Calculations with PET-MAD-S 1.6, run in UPET, are used to find the strain along [001] under uniaxial stress that gives AlRu (CsCl type) a density of 7.977 g/cm³ within 0.005 g/cm³. Only the settings -1.6, -0.8, 0, +0.8 and +1.6 % are available for runs.

Starting at 0 %, the result is 8.029 g/cm³. It is known that stretching a crystal usually lowers its density. With the current value too high, this points to +1.6 % as the next setting, which gives 7.979 g/cm³. This is within the tolerance, and the search ends here.